Runs with r2SCAN+D3(BJ) in the unnamed plane-wave code determine at which biaxial strain in the (100) plane the density of BeCl2 (Ibam) equals 1.97 g/cm³, within 0.01 g/cm³. Only the settings -2, -1, 0, +1 and +2 % are available for runs.

We start at 0 % and obtain 2.02 g/cm³.

The current result is too high, and stretching a crystal usually lowers its density. The next run therefore uses +2 % and yields 1.97 g/cm³. With the result inside the tolerance around the target of 1.97 g/cm³, the search finishes after two runs.